ScAlO3 (Cm): the biaxial strain in the (100) plane needed for a wanted in-plane stress

At which biaxial strain in the (100) plane does the in-plane stress of ScAlO3 (Cm) reach -1.669 GPa, within 0.300 GPa? I answer this with SevenNet-l3i5+D3(BJ) calculations in SevenNet 0.13.0. Runs are available at -2, -1, +1 and +2 % and at no other settings.

Run one, at +2 %: 2.855 GPa.

My current result is too high, and more stretching needs more tensile stress. I therefore chose -1 % and obtained -1.631 GPa.

That is within the tolerance, so the search ends here.